## Target density of states near the Fermi level within crystals that contain hafnium

Looking for a density of states near the Fermi level of 0.557 states/eV per atom within 0.020 states/eV per atom among 9 crystals that contain hafnium, calculating one candidate at a time with LDA in Elk. The crystal structures were relaxed beforehand with r2SCAN.

For guidance, the mean atomic mass of each candidate, already known:

| candidate | structure | mean atomic mass (u) |
|---|---|---|
| ZrHf2WC4 | C2/m | 85.01 |
| ZrHf2N2 | R3m | 95.24 |
| HfMoCN | P3m1 | 75.11 |
| ZrHf | WC type | 134.86 |
| HfTaSi2 | P4/mmm | 103.90 |
| Hf2Si3Ge | C2 | 85.64 |
| HfBe2 | P6/mmm | 65.50 |
| Hf2N | CdI2 type | 123.66 |
| ZrHfN2 | P-6m2 | 74.43 |

For crystals that contain hafnium, past results show mean atomic mass and density of states near the Fermi level mostly rising together: a higher mean atomic mass, a higher density of states near the Fermi level. That steers the search. ZrHfN2 goes first and gives 0.269 states/eV per atom. That falls short. Trying a higher mean atomic mass with HfTaSi2 (103.90 u) gives 0.546 states/eV per atom. This one fits 0.557 states/eV per atom within the tolerance, so the search ends here after two runs.